# Searching over the biaxial strain in the (0001) plane for a wanted density of Zn2TeSe (P3m1)

Which biaxial strain in the (0001) plane gives Zn2TeSe (P3m1) a density of 5.547 g/cm³? A result within 0.010 g/cm³ counts as a hit. Runs are made with PBEsol+D3 in SIESTA. The runs are limited to 0, +1, +2 and +3 %.

We begin with +1 %. This gives 5.474 g/cm³. The last result was too low. The next step follows from the fact that stretching a crystal usually lowers its density. We therefore try 0 %. The run gives 5.546 g/cm³. The tolerance is met. The search took two runs in total.